Among 8 crystals of space group P3m1, is there one whose mean nearest-neighbour distance comes to 1.90 Å, within 0.03 Å? The mean nearest-neighbour distance of each candidate is worked out in turn, using r2SCAN in VASP 6.6.1.

For every candidate, the mean atomic mass is known in advance:

```
candidate   mean atomic mass (u)
InCuAu2Sn                    138
GaIn4B3N8                     42
Sc3BN4                        25
Zn6TeSe3S2                    68
AlGa3In2P6                    54
InCuAg2                       99
AlGa2SbP2                     58
Mg4Hg2SeS5                    61
```

Looking at earlier results for crystals of space group P3m1, a higher mean atomic mass generally comes with a larger mean nearest-neighbour distance. This trend, limited to crystals of space group P3m1, shapes the search. We start with InCuAg2, which gives 2.74 Å. To bring the value down, the next choice has a lower mean atomic mass: Sc3BN4, at 25 u, giving 1.90 Å. Sc3BN4, at 1.90 Å, meets the target, which brings the search to an end after two runs.